At which biaxial strain in the (001) plane does the minimum direct gap of Li2AgSb (Cmcm) reach 0.284 eV, within 0.006 eV? We answer this with PBE calculations in VASP. The choice is limited to 0, +0.8, +1.6 and +2.4 %, the only settings at which runs can be made.

At 0 %, the first result is 0.206 eV.

The first result, taken at an end of the range, was too low. That leaves settings on one side only, so we go on with +1.6 %, which yields 0.281 eV.

That is close enough to the target of 0.284 eV, and we are done after two runs.